Screening of crystals that contain sulfur for a target volume per atom

This section searches 14 crystals that contain sulfur for one with a volume per atom of 21.4 Å³ to within 0.3 Å³, calculating the volume per atom of each candidate in turn with r2SCAN in the unnamed code.

The following table gives the mean atomic mass, known beforehand, for every candidate.

```
candidate,mean atomic mass (u)
CaCuS2 (P4/mmm),42
Zr4SeS7 (R3m),56
MgHgS2 (P3m1),72
CaS2 (I4/mmm),35
CuBS2 (I-42d),35
LiZnPS4 (I-4),33
MgS (wurtzite),28
ZnCu2SiSeS3 (Cm),49
CuInS2 (R3m),61
CdHgS2 (P-4m2),94
In2Se2S (P1),84
HfSnS4 (Cm),71
In2HgS4 (spinel),80
BaSrCu2S2F2 (P4mm),57
```

Trend for crystals that contain sulfur from earlier results: higher mean atomic mass, mostly larger volume per atom. The search follows this trend.

1. The first candidate is In2HgS4. Its volume per atom comes out as 23.4 Å³.
2. Since the result exceeds the target, the search turns to HfSnS4, whose mean atomic mass is lower, at 71 u. Its result is 25.8 Å³.
3. The result for HfSnS4 moved away from the target, against the rule of thumb. The mean atomic mass is therefore not all that counts. The search continues. Since the result exceeds the target, the search turns to CaCuS2, whose mean atomic mass is lower, at 42 u. Its result is 19.9 Å³.
4. From the last two results, a linear estimate places the target at a mean atomic mass of about 49 u. The candidate nearest to this is ZnCu2SiSeS3, with a mean atomic mass of 49 u. It gives 18.6 Å³.
5. With ZnCu2SiSeS3, the result moved away from the target instead of toward it. The mean atomic mass alone does not decide, and the search is continued. Since the result falls short of the target, the search turns to CuInS2, whose mean atomic mass is higher, at 61 u. Its result is 21.2 Å³.

This crystal satisfies the tolerance for the target value 21.4 Å³, which ends the search after five runs.